### Finding the biaxial strain in the (001) plane that gives ThPt2Si2 (P4/nmm) the wanted density

The aim here is to find the biaxial strain in the (001) plane at which ThPt2Si2 (P4/nmm) has a density of 13.08 g/cm³, to within 0.01 g/cm³, using PBEsol in the unnamed code. Runs are only possible at the following settings: -3, -2, -1 and 0 %.

The first run, at 0 %, gives 12.80 g/cm³. It is well established that stretching a crystal usually lowers its density. With the current value too low, the sensible next choice is −1 %, and it yields 12.92 g/cm³. A straight line through the last two runs reaches the target at about −2.3 %. The nearest available setting is −2 %, which gives 13.02 g/cm³. From a linear estimate based on the last two runs, the target lies at about −2.6 %. Running at −3 %, the nearest available setting, yields 13.08 g/cm³. This is close enough to the target of 13.08 g/cm³, within the tolerance, and the search ends after four runs.